The task for MoP (WC type) is to find the strain along [1-100] under uniaxial stress that brings its mean nearest-neighbour distance to 2.4412 Å, within 0.0002 Å, using PBEsol calculations in GPAW. Only -1.5, -0.75, 0, +0.75 and +1.5 % are available as settings for the runs.

First run at 0 %: 2.4400 Å. Result too low at this point. It is known that stretching a crystal usually moves its atoms apart. Following that, +0.75 % was tried and gave 2.4408 Å. Right direction, too short a step. Moving on to +1.5 % gives 2.4417 Å. No setting meets the tolerance. +0.75 % and +1.5 % are neighbours and bracket 2.4412 Å, yet both miss. The nearer one is +0.75 %, with 2.4408 Å. Linear interpolation puts the target at roughly +1.08 %.